Which number of layers gives SnS2 (CdI2 type) a band gap of 1.84 eV, within 0.01 eV? We address this with r2SCAN+rVV10 calculations in VASP 6.6.1. The crystal structures were relaxed beforehand with PBE+D3(BJ). Calculations are available only at 1, 2, 3 and 4 layers.

The initial setting is 3 layers. It yields 1.80 eV.

The result lies below the target. A second run at 2 layers is needed to find the direction. It yields 1.83 eV.

This is within the tolerance, so no further run is needed.